**Step by step: choosing the share of Ga replaced by Al for a wanted volume per atom in GaInN2 (P3m1)**

Suppose we need the volume per atom of GaInN2 (P3m1) to be 13.681 Å³, to within 0.030 Å³. At which share of Ga replaced by Al does that happen? Calculations with PET-OMat-S in UPET 0.3.1 can tell us. For this question, the allowed settings are 0, 33.3, 66.7 and 100 %. A run at any other setting is not possible.

At 100 %, the first run comes out at 13.249 Å³. With the first run at the end of the range and its value too low, the settings on one side are all that is left. The run with 66.7 % gives 13.465 Å³. Next, we draw a straight line through the last two points. It meets the target near 33 %, so we run at 33.3 %, the closest setting, and get 13.686 Å³. Since this lies within the tolerance, no further runs are needed.

All of the runs discussed so far are collected in the following table, from first to last.

```
share replaced (%),volume per atom (Å³)
100,13.249
66.7,13.465
33.3,13.686
```